We wish to identify which of 12 crystals that contain lithium comes within 0.060 mₑ of an effective hole mass of 3.093 mₑ. Each candidate is calculated separately in Quantum ESPRESSO 7.5 with PBE.

The table below lists the band gap of each candidate, as known from earlier calculations.

\begin{tabular}{lrr}
\hline
candidate & structure & band gap (eV) \\
\hline
LiNbS3 & R3c & 0.830 \\
LiYSeO & P3m1 & 1.498 \\
NaLiNb2O4 & P-3m1 & 1.536 \\
SrLi2TaNbO7 & P4/mmm & 1.626 \\
RbLiNb2O6 & R3 & 4.007 \\
LiPN2 & I-42d & 3.803 \\
LiCuCl2 & P4/mmm & 0.462 \\
Li3SbTe4O12 & P1 & 2.426 \\
Li6Hf2O7 & C2/c & 4.476 \\
Li4PbSe2I2 & P4/mmm & 0.871 \\
Li3InO2 & R-3m & 0.876 \\
Li4S3O & P3m1 & 0.545 \\
\hline
\end{tabular}

Among crystals that contain lithium, a larger band gap has mostly gone together with a larger effective hole mass in earlier results. This helps us decide which candidate to try next.

A first calculation is made for Li3InO2. The result is 1.469 mₑ. Because this is too low, the next run is for RbLiNb2O6, a crystal with a larger band gap (4.007 eV). It yields 3.115 mₑ. This crystal meets the target within the tolerance, which concludes the search.